The runs below search 12 crystals of three elements for one with a band gap of 1.8 eV, within 0.2 eV. Candidates are taken in turn, and each is calculated with G0W0@PBE in VASP 6.6.1. The calculations start from crystal structures that had previously been relaxed with PBEsol. The known mean atomic masses of the candidates are given in the table that follows.

| candidate | mean atomic mass (u) |
|---|---|
| Sc5GaN6 (P2/m) | 32 |
| ScAlO3 (R-3) | 24 |
| B3BiO6 (C2) | 34 |
| SrMoO4 (I4_1/a) | 41 |
| YAlO3 (cubic perovskite) | 33 |
| LiAgTe (half-Heusler) | 81 |
| Mg3ZnO4 (Cmmm) | 25 |
| CaMgTe2 (P3m1) | 80 |
| MgBeO2 (P3m1) | 16 |
| MgZnSe2 (P-4m2) | 62 |
| BaLiP (P-62m) | 58 |
| FeAsCl (Pmn2_1) | 55 |

For crystals of three elements, earlier results show that the mean atomic mass and the band gap mostly move in opposite directions, with a higher mean atomic mass usually meaning a smaller band gap. This pattern guided which candidates were tried.

For ScAlO3, the first crystal tried, the result is 7.1 eV. Since the value lies above the target, the search moves to a higher mean atomic mass and takes CaMgTe2 (80 u), which yields 3.6 eV. The result is too high. A crystal with a higher mean atomic mass is chosen next, namely LiAgTe, with 81 u, and the calculation gives 1.4 eV. For this search, the expected mean atomic mass lay between 80 u and 81 u, as indicated by the results so far and by the rule used to choose candidates. Since no untried candidate has a mean atomic mass in that window, the search was ended there. The closest value came from LiAgTe, at 1.4 eV.